Among 10 crystals that contain carbon, a crystal with a minimum direct gap of 4.4 eV, within 0.2 eV, is sought. The candidates are calculated individually with rSCAN in VASP.

Values of the formation energy, known from earlier calculations, are listed for all candidates below.

<table>
<tr><th>candidate</th><th>structure</th><th>formation energy (eV/atom)</th></tr>
<tr><td>MgAg2C2O6</td><td>R-3</td><td>-1.490</td></tr>
<tr><td>TiSiC2</td><td>R3m</td><td>-0.221</td></tr>
<tr><td>Hf3Si5C8</td><td>P-4</td><td>-0.190</td></tr>
<tr><td>HfSiC2</td><td>R3m</td><td>-0.164</td></tr>
<tr><td>ZrSiC2</td><td>R3m</td><td>-0.097</td></tr>
<tr><td>Cs2CO3</td><td>P6_3/mcm</td><td>-1.785</td></tr>
<tr><td>TiSiC2</td><td>P-4m2</td><td>-0.178</td></tr>
<tr><td>Rb2CO3</td><td>P6_3/mcm</td><td>-1.831</td></tr>
<tr><td>Na2MgC2O6</td><td>R-3</td><td>-2.088</td></tr>
<tr><td>K2MgC2O6</td><td>R-3m</td><td>-2.098</td></tr>
</table>

Previous calculations on crystals that contain carbon show that a smaller minimum direct gap is mostly found together with a higher formation energy. The next candidate is chosen with this in mind. Calculation begins with Na2MgC2O6, which gives 5.3 eV. Being too high, the last result points to a higher formation energy. MgAg2C2O6, with -1.490 eV/atom, is calculated next and gives 2.2 eV. On a linear estimate from the last two results, a formation energy of roughly -1.914 eV/atom is required. The nearest remaining candidate is Rb2CO3, at -1.831 eV/atom, which yields 4.5 eV. This is the crystal that was sought, and the search ends here.